For KNbO3 (P4mm), the biaxial strain in the (001) plane is adjusted until the calculated mean nearest-neighbour distance lies within 0.001 Å of 2.089 Å. All runs use PBE in VASP. Runs can be performed at -2.4, -1.6, -0.8 and 0 %, and at no other setting.

The search begins at 0 %, where the value obtained is 2.099 Å. The setting -1.6 % is chosen next, since the value so far is too high and stretching a crystal usually moves its atoms apart. The calculation at -1.6 % gives 2.079 Å. A straight line through the two most recent runs puts the target at roughly -0.80 %. The next run uses -0.8 %, the closest possible setting, and yields 2.089 Å. With this result the target of 2.089 Å is reached within the tolerance, and the search stops.